# Target strain normal to the plane of ZnNi2O4 (spinel) and the biaxial strain in the (111) plane that yields it

Calculations with PBEsol in VASP determine at which biaxial strain in the (111) plane the strain normal to the plane of ZnNi2O4 (spinel) comes to −2.0 % within 0.2 %. The available settings are limited to -2, -1, +1 and +2 %.

At −2 %, the first calculation yields 2.1 %.

The current value is too high. Since a crystal that is stretched in a plane usually gets thinner across it, the next run uses +1 % and gives −1.0 %.

A straight line through the last two runs reaches the target at about +2.0 %. The nearest available setting is +2 %, which gives −1.9 %.

This value is within the tolerance, which ends the search.